This search concerned the biaxial strain in the (11-20) plane needed for AlP (wurtzite) to reach a minimum direct gap of 2.5 eV, within 0.1 eV. The minimum direct gap was calculated with r2SCAN, using GPAW. Only the settings -3.6, -2.4, -1.2 and 0 % were available for the runs.

The first value obtained, at 0 %, was 2.9 eV. Since the first run was at the limit of the range and gave too high a value, every remaining candidate lay on one side of it. The following run used -1.2 % and returned 2.8 eV. The change had been in the right direction but too small, so -2.4 % was tried next and gave 2.7 eV. That step moved towards the target without reaching it, and a run further on, at -3.6 %, gave 2.5 eV. At -3.6 % the result, 2.5 eV, met the target, so no further runs were needed beyond these four runs.